The strain along [11-20] under uniaxial stress at which AlGa5N6 (P3m1) reaches a given transverse strain

To find the strain along [11-20] under uniaxial stress at which AlGa5N6 (P3m1) has a transverse strain of -0.123 % (within 0.020 %), calculations were run with MACE-MPA-0 using MACE 0.3.16. The data set contains runs for -1, -0.5, +0.5 and +1 %, and for no other settings.

A first run is made at +1 %. It gives -0.222 %. The current value is too low, and a crystal that is stretched in one direction usually shrinks across it. The search therefore moves to -0.5 %, which gives 0.108 %. The last two runs define a straight line that meets the target at about +0.55 %. The nearest setting available is +0.5 %, where the calculation gives -0.110 %. The result is within the tolerance, so the search stops here.